The question is which of 12 crystals that contain cadmium has a maximum zone-centre phonon frequency without LO shift of 229 cm⁻¹, within 8 cm⁻¹. The maximum zone-centre phonon frequency without LO shift is calculated for one candidate at a time with r2SCAN+rVV10 in the unnamed code.

Known in advance, the mean atomic mass of the candidates is shown below.

```
candidate           mean atomic mass (u)
Ti2CdPb (Pmmm)                     103.8
LiCd2P2 (I4/mmm)                    58.7
La2MnCdO6 (R-3)                     54.1
Zn2Cd2SeS3 (P3m1)                   66.3
CdCoSe2 (P-4m2)                     82.3
CdPbI4 (P3m1)                      137.9
Cd3Pd (Cu3Au type)                 110.9
CdBi2 (I4/mmm)                     176.8
Cd2TeSe (R3m)                      107.8
CdPbS2 (P3m1)                       95.9
CdHgS2 (P3m1)                       94.3
Cd2AsI (P3m1)                      106.7
```

Among crystals that contain cadmium, a higher mean atomic mass has mostly gone with a lower maximum zone-centre phonon frequency without LO shift in earlier results. The choice of candidates follows this trend.

The search opens with CdHgS2, which gives 296 cm⁻¹. Since the result is above the target, the next candidate has a higher mean atomic mass. The choice is Cd2TeSe (107.8 u), which gives 178 cm⁻¹. According to a straight line through the last two points, a mean atomic mass of about 102.0 u should meet the target. The closest remaining choice, Ti2CdPb at 103.8 u, gives 231 cm⁻¹. This crystal is the one the search was looking for, found after three runs.